**Finding the strain along [0001] under uniaxial stress that gives AlPd6BBi (P-6) its wanted density**

For AlPd6BBi (P-6), we search for the strain along [0001] under uniaxial stress that yields a density of 10.90 g/cm³ within 0.01 g/cm³, running PBEsol calculations in CP2K. We restrict the runs to -3.6, -2.4, -1.2 and 0 %, and no intermediate settings are computed.

The search starts at -1.2 %, where the result is 10.93 g/cm³. The search now has a value that is too high. Because stretching a crystal usually lowers its density, it turns to 0 %, and this run produces 10.90 g/cm³. The value now falls within the tolerance, which ends the search after two runs.